**A crystal with a given maximum zone-centre phonon frequency without LO shift among crystals of space group Pnma**

We look among 11 crystals of space group Pnma for a maximum zone-centre phonon frequency without LO shift of 467 cm⁻¹ within 20 cm⁻¹, calculating one candidate after another with PET-OMat-S in UPET 0.3.1.

Known mean atomic mass of each candidate:

```
candidate  mean atomic mass (u)
PdSi                      67.25
MnCoN                     42.63
CoReP                     92.04
PtGe                     133.86
LaF3                      48.98
NiGe                      65.66
MnCoB                     41.56
WPb2O5                    84.78
TiO2                      26.62
AgBiS                    116.30
PdGe                      89.53
```

In earlier results for crystals of space group Pnma, mean atomic masses and maximum zone-centre phonon frequencies without LO shift mostly move in opposite directions, a higher mean atomic mass going with a lower maximum zone-centre phonon frequency without LO shift. This guides the choice.

WPb2O5 comes first and yields 835 cm⁻¹.

The result is too high. PtGe, with the higher mean atomic mass of 133.86 u, follows and gives 239 cm⁻¹.

By a straight line through the last two results, the target lies at a mean atomic mass of about 115.08 u, so AgBiS (116.30 u) is next: 295 cm⁻¹.

Below the target, so a lower mean atomic mass is needed: CoReP, at 92.04 u, gives 469 cm⁻¹.

The result meets 467 cm⁻¹ within the tolerance, and this crystal is the one looked for.